Among 9 crystals that contain manganese, we look for a minimum optical phonon frequency of 73 cm⁻¹, within 6 cm⁻¹, and run PBE in VASP on one candidate at a time.

From earlier calculations, the volume per atom of each candidate is known:

```
candidate              volume per atom (Å³)
MnCoPdPt (P4mm)                        13.9
MnNi2P (Heusler)                       11.5
MnCdTe2 (P-3m1)                        26.8
MnAuSn (half-Heusler)                  21.5
MnSi (P2_13)                           11.5
MnCdS2 (P3m1)                          24.1
MnFeCo2 (P4/mmm)                       11.7
MnHgS2 (P3m1)                          24.4
Mn2ZnNi (P4/mmm)                       13.2
```

Earlier work on crystals that contain manganese shows the minimum optical phonon frequency mostly falling as the volume per atom rises, so candidates with a larger volume per atom are expected to have a lower minimum optical phonon frequency. MnHgS2 comes first and gives 36 cm⁻¹. Since the value lies below the target, we choose a smaller volume per atom and calculate MnAuSn (21.5 Å³), which gives 138 cm⁻¹. From a linear estimate, the target lies at a volume per atom of about 23.3 Å³. Among the candidates left, MnCdS2 is closest with 24.1 Å³, giving 51 cm⁻¹. The screening stops at this point. For the target of 73 cm⁻¹, the results so far and the guiding rule call for a volume per atom between 21.5 Å³ and 24.1 Å³. None of the candidates still untried lies in that interval. Of the crystals computed, MnCdS2 comes closest, with 51 cm⁻¹.